Si (P6_3/mmc): finding the biaxial strain in the (10-10) plane that gives the wanted mean nearest-neighbour distance

Our target is a mean nearest-neighbour distance of 2.3675 Å for Si (P6_3/mmc), within 0.0020 Å. We vary the biaxial strain in the (10-10) plane and calculate each setting with PET-OMat-S in UPET. We restrict the search to -3, -1.5, 0, +1.5 and +3 %, since the setup allows runs at these settings only.

Our first run uses 0 % and returns 2.3632 Å.

The current value is too low, and stretching a crystal usually moves its atoms apart. The next run therefore uses +1.5 % and returns 2.3679 Å.

This falls within the tolerance, which completes the search in two runs.